What biaxial strain in the (110) plane brings the volume per atom of Sr3Ru2O7 (I4/mmm) to 13.44 Å³, within 0.03 Å³? This was settled by calculations with r2SCAN, using the unnamed plane-wave code. The answer has to be looked for among -2, -1, 0, +1 and +2 %, since runs are possible at these settings only.

A value of 13.12 Å³ was obtained from the first run, at 0 %. So far the value is too low. The next setting, +2 %, was picked on the side indicated by the fact that stretching a crystal usually gives it more volume, and it gave 13.43 Å³. This lies within the tolerance, and the search was stopped after two runs.